Goal: the biaxial strain in the (0001) plane at which Al4CoNi3 (R-3m) has a density of 6.35 g/cm³, within 0.02 g/cm³. Calculations with EAM in LAMMPS 22 Jul 2025. Settings other than -1.5, 0, +1.5 and +3 % cannot be run.

At 0 % the result is 6.22 g/cm³. Stretching a crystal usually lowers its density. With the value too low, this points to -1.5 %, which gives 6.36 g/cm³.

This is within tolerance, and the search ends after two runs. For exactly 6.35 g/cm³, interpolation between runs gives about -1.39 %.